Question: at what biaxial strain in the (001) plane does the volume per atom of Fe6CoPt (P4/mmm) reach 11.56 Å³, within 0.01 Å³? I answered this with EAM calculations in LAMMPS. Only -0.5, 0, +0.5 and +1 % can be run, and nothing in between.

Starting at +0.5 % gives 11.53 Å³.

Current result: too low. Stretching a crystal usually gives it more volume, so the correction points one way, and +1 % is the next run. It gives 11.57 Å³.

That is within the tolerance of the target, so the search stops here after two runs.

If exactly 11.56 Å³ is wanted, interpolating the runs gives roughly +0.875 %.